Finding the pressure at which AlGaO3 (R-3) reaches a chosen band gap

Here I looked for the pressure that gives AlGaO3 (R-3) a band gap of 6.023 eV, allowing a deviation of 0.010 eV. All runs used HSE06@PBE in GPAW 26.7.0. For the crystal structures, a relaxation with another method, PBEsol, was done first. One thing to be aware of is that the setting cannot be varied freely. Runs are possible at 0, 1.5, 3 and 4.5 GPa and at no other values.

A first run at 0 GPa gives 5.865 eV. Starting at an extreme setting has a useful consequence here: the value was too low, so every remaining candidate lies on the same side. The next run used 3 GPa and returned 6.021 eV. This one is on target. With 3 GPa, the value comes out at 6.021 eV, after two runs in total.